Among 9 crystals that contain magnesium, the one with a formation energy of -0.3765 eV/atom, within 0.0700 eV/atom, is sought. The formation energy is calculated for one candidate at a time, with PBE in SIESTA.

Earlier calculations give the following values of mean nearest-neighbour distance for the candidates.

| candidate | mean nearest-neighbour distance (Å) |
|---|---|
| Mg2ZnCu3 (R-3m) | 2.64 |
| NaMgVO4 (Cmcm) | 1.84 |
| Mg3SbP (Cmme) | 2.66 |
| SrMgCuSb2 (P3m1) | 2.89 |
| Mg3HgSeS3 (Pm) | 2.51 |
| LuYMgOs (F-43m) | 3.03 |
| MgHgTeSe (Pmm2) | 2.69 |
| Mg2Zn3O5 (R3m) | 2.00 |
| Mg2TiGeSe6 (R3) | 2.60 |

The choice is guided by earlier results for crystals that contain magnesium. In these, a larger mean nearest-neighbour distance mostly went with a higher formation energy. For MgHgTeSe, taken first, a formation energy of -0.6717 eV/atom is found. Too low a value is found. Next comes SrMgCuSb2, whose mean nearest-neighbour distance is larger, at 2.89 Å. The result is -0.4447 eV/atom. The target of -0.3765 eV/atom is met by this crystal. The search stops here.